The aim is to identify the thickness of a film with (110) faces for which BaTe (rock salt) exhibits an electron affinity of 2.2 eV within 0.1 eV. The calculations employ PBEsol as implemented in VASP. The available runs are restricted to settings of 4.9, 9.8, 14.7 and 19.7 Å.

We begin at 19.7 Å, which gives 2.8 eV. A result that is too high at the outermost setting leaves only one direction open. The subsequent run therefore used 14.7 Å, for which the value was 2.7 eV. The result approached the target without attaining it, and the next setting, 4.9 Å, lies further on. It returns 2.2 eV. This falls within the tolerance, and the search is accordingly concluded.